The task is to find, among 13 crystals that contain aluminium, a crystal with a Debye temperature of 588 K, give or take 20 K. Calculations with LDA, carried out in VASP, are made for one candidate after another. The following table gives the known mean atomic mass of each candidate.

| candidate | mean atomic mass (u) |
|---|---|
| Al2CoRu (P4/mmm) | 53.49 |
| ScAlN2 (C2/m) | 24.99 |
| AlRu (P2_13) | 64.03 |
| Sc2AlInN4 (P2/m) | 35.97 |
| Al2SbAs (P3m1) | 62.66 |
| TaAlPb2O6 (P4/mmm) | 71.83 |
| Sc2AlInO6 (R3) | 32.77 |
| AlOs2Mo (Heusler) | 125.85 |
| AlNi (CsCl type) | 42.84 |
| YSc2AlN4 (P2/m) | 32.73 |
| AlN (rock salt) | 20.49 |
| Al2GaIn3N6 (P31m) | 46.02 |
| CrAl2Fe (P4/mmm) | 40.45 |

Earlier results for crystals that contain aluminium show that those with a higher mean atomic mass mostly have a lower Debye temperature. This trend guides the choice of which candidate to try next.

1. We start with AlNi, for which the calculation gives 539 K.
2. Since the value lies below the target, we turn to a crystal with a lower mean atomic mass, namely CrAl2Fe with 40.45 u, and obtain 605 K.

With that, the search is over, since this crystal matches the target within the tolerance after two runs.